### Target Debye temperature in crystals that contain hafnium

This search looks for a Debye temperature of 386.4 K, within 10.0 K, among 16 crystals that contain hafnium. Each candidate is calculated in turn, using PET-OMAD-S in UPET 0.3.1.

The following table gives the known volume per atom of the candidates. All values are from earlier calculations.

| candidate | structure | volume per atom (Å³) |
|---|---|---|
| HfMoN | P3m1 | 13.4 |
| HfTi3Ni4Sn4 | P-43m | 17.3 |
| HfTaNbC3 | I4mm | 11.3 |
| HfMoC | P3m1 | 13.8 |
| Sc2HfN3 | Immm | 11.2 |
| HfAs | rock salt | 19.2 |
| Hf3Ti2SiC6 | P31m | 13.1 |
| HfTa6NbC4 | Cm | 13.9 |
| Hf2TiC3 | Immm | 11.5 |
| HfTi2MoSi8 | Pm | 14.3 |
| HfTi3Si8 | Pmm2 | 14.4 |
| Zr2Hf2CN3 | C2/m | 11.8 |
| HfRu | CsCl type | 16.5 |
| Zr5HfN6 | C2/m | 11.7 |
| HfTiC | R3m | 14.5 |
| HfZnCu2S4 | I-4 | 19.2 |

For crystals that contain hafnium, earlier results link the two properties. Those with a larger volume per atom mostly have a lower Debye temperature. The next candidate is chosen on this basis.

1. The first candidate is HfRu. Its Debye temperature comes out as 344.6 K.
2. The result is below the target. Next is HfTiC, whose volume per atom is smaller, at 14.5 Å³. It gives 352.1 K.
3. This falls short. The next candidate, HfMoC, has a smaller volume per atom of 13.8 Å³. Its result is 359.3 K.
4. Linear estimate: a volume per atom of about 11.2 Å³. Nearest remaining candidate: Sc2HfN3 (11.2 Å³). Result: 701.9 K.
5. By a straight line through the last two points, the target lies at a volume per atom near 13.6 Å³. We pick HfMoN, with 13.4 Å³. It gives 390.1 K.

This crystal is the match. The search took five runs.